We search 9 crystals that contain magnesium for a shear modulus of 65.48 GPa, within 2.00 GPa, running SevenNet-0 in SevenNet 0.13.0 for one candidate at a time. For each candidate, the formation energy from earlier calculations is listed here.

<table>
<tr><th>candidate</th><th>formation energy (eV/atom)</th></tr>
<tr><td>MgPbSeS (R3m)</td><td>-0.9012</td></tr>
<tr><td>Mg3Zn2O5 (C2/m)</td><td>-2.1811</td></tr>
<tr><td>Ca3MgSe4 (Pm-3m)</td><td>-1.7936</td></tr>
<tr><td>MgSiO3 (C2/m)</td><td>-2.8022</td></tr>
<tr><td>MgZn4O5 (I-4m2)</td><td>-1.7023</td></tr>
<tr><td>CaLi2MgP2O8 (P-3)</td><td>-2.6376</td></tr>
<tr><td>Mg2Ge (antifluorite)</td><td>-0.2786</td></tr>
<tr><td>Mg2Zn3Cd2O7 (R3m)</td><td>-1.6437</td></tr>
<tr><td>Li2MgAg (P4/mmm)</td><td>-0.1726</td></tr>
</table>

For crystals that contain magnesium, earlier results show that the shear modulus is mostly lower where the formation energy is higher. We let this guide the search.

The first candidate is Li2MgAg, with a shear modulus of 9.45 GPa.

Because the result is too low, CaLi2MgP2O8 is calculated next. Its formation energy of -2.6376 eV/atom is lower, and it yields 38.86 GPa.

That's too low, so next is a crystal with a lower formation energy: MgSiO3, at -2.8022 eV/atom. It gives 73.16 GPa.

The search comes up empty this time. Every result so far, together with the rule we followed, points to a formation energy between -2.8022 eV/atom and -2.6376 eV/atom for the wanted crystal. Yet no untried candidate has a value in that window. MgSiO3 came closest, with 73.16 GPa.